**Finding the biaxial strain in the (001) plane that gives K2SnCl6 (Fm-3m) a target volume per atom**

Here the goal is a volume per atom of 26.55 Å³ for K2SnCl6 (Fm-3m), to within 0.05 Å³, by adjusting the biaxial strain in the (001) plane. I did the calculations with PBEsol in GPAW. My runs are limited to -2, -1, 0, +1 and +2 %, with nothing in between.

At 0 % the first calculation gives 27.12 Å³.

At this point the value is too high. Since stretching a crystal usually gives it more volume, I moved to -2 %, which gave 26.57 Å³.

That meets the target within the tolerance, after two runs.